Which biaxial strain in the (0001) plane gives Cd2PI (R3m) a density of 5.02 g/cm³, within 0.01 g/cm³? This is found by calculation, with PBE+D3(BJ) in SIESTA. Runs are possible only at -1.5, -0.75, 0, +0.75 and +1.5 %.

Starting at -0.75 %, the value comes out at 5.16 g/cm³. +0.75 % is tried next because the value so far is too high and stretching a crystal usually lowers its density. The result is 5.05 g/cm³. A straight line through the two latest points meets the target at roughly +1.16 %. Next is +1.5 %, the nearest available, giving 5.00 g/cm³. Closest result: +1.5 %, at 5.00 g/cm³. It is still outside the tolerance. The target of 5.02 g/cm³ falls between the results for the neighbouring settings +0.75 % and +1.5 %, and a straight line between them reaches it at about +1.20 %. No setting fits.